**Formation energy among crystals of space group P3**

Our aim was to find a candidate among 10 crystals of space group P3 with a formation energy within 0.060 eV/atom of -2.810 eV/atom. The calculations were done one crystal at a time in VASP with PBE+U. Earlier calculations give us the volume per atom of each candidate, listed in the following table.

| candidate | volume per atom (Å³) |
|---|---|
| Y3Fe5GeO14 | 12.61 |
| La3Cr5SiO14 | 13.27 |
| Sm3Cr5GeO14 | 12.89 |
| Na11Li3Mn2O9 | 13.90 |
| Tl14Fe2O9 | 23.62 |
| Na11Fe2Ag3O9 | 17.44 |
| K14MnNiO9 | 21.16 |
| K3Na11Co2O9 | 15.90 |
| LiLaV3O8 | 12.30 |
| DyYMn2O6 | 12.88 |

Our choice was guided by earlier results for crystals of space group P3, where those with a larger volume per atom mostly also have a higher formation energy.

1. The first candidate is Sm3Cr5GeO14, and its formation energy comes out as -2.683 eV/atom.
2. The result is too high. LiLaV3O8, with a volume per atom of 12.30 Å³, is a candidate with a smaller volume per atom, and it gives -2.772 eV/atom.

Since this is within the tolerance of the target, we can stop here.